## Finding the biaxial strain in the (001) plane that gives Sn4Te2Se3S2O (Pm) a chosen volume per atom

The goal is the biaxial strain in the (001) plane at which Sn4Te2Se3S2O (Pm) has a volume per atom of 25.90 Å³, to within 0.03 Å³. Each run uses rev-vdW-DF2 in VASP. Calculations can be done for 0, +0.8, +1.6 and +2.4 % and for no other setting.

At 0 %, the result is 25.29 Å³. Current value: too low. Because stretching a crystal usually gives it more volume, we move to +1.6 %. Result: 25.71 Å³. A straight line through the last two results points to +2.32 %. The nearest setting we can use is +2.4 %. It gives 25.90 Å³. The target is 25.90 Å³, and this result lies within the tolerance. We stop here.